## Screening crystals that contain strontium for a target elastic constant C12

To find which of 16 crystals that contain strontium reaches an elastic constant C12 of 83.7 GPa, to within 4.0 GPa, the candidates go through MACE-MPA-0 calculations in MACE one at a time. The following table lists the mean nearest-neighbour distance of the candidates, known from earlier calculations.

\begin{tabular}{lr}
\hline
candidate & mean nearest-neighbour distance (Å) \\
\hline
K5Sr2Sb3 (I4/mmm) & 3.55 \\
SrMnPbBi (I4/mmm) & 3.09 \\
Sr3Ga2Se6 (I4/mmm) & 2.66 \\
Sr2ZrSnO6 (Fm-3m) & 2.24 \\
Ba2SrHf3O9 (P4/mmm) & 2.26 \\
SrCd2Bi2 (P-3m1) & 3.09 \\
SrCu7O12 (Im-3) & 1.94 \\
Sr2ZrSnO6 (P4/m) & 2.20 \\
Sr2FeNiO6 (P4/mmm) & 2.08 \\
SrSi2Sn2 (P-3m1) & 2.82 \\
Sr2AlBiO6 (P4/mmm) & 2.12 \\
Sr2CaSe3 (P-3m1) & 3.08 \\
SrGeO3 (cubic perovskite) & 2.09 \\
Sr2NbAgO6 (Fm-3m) & 2.19 \\
Sr2TiBiO6 (P4/mmm) & 2.17 \\
Sr2CdOsO6 (Fm-3m) & 2.16 \\
\hline
\end{tabular}

The search is guided by earlier results for crystals that contain strontium, in which a larger mean nearest-neighbour distance usually came with a lower elastic constant C12.

The search starts with Sr2CaSe3, whose elastic constant C12 turns out to be 24.1 GPa. The result is too low. Aiming higher, we pick a candidate with a smaller mean nearest-neighbour distance, namely Ba2SrHf3O9 with 2.26 Å, and obtain 87.1 GPa. That is close enough to the target to end the search, after two runs, with this crystal.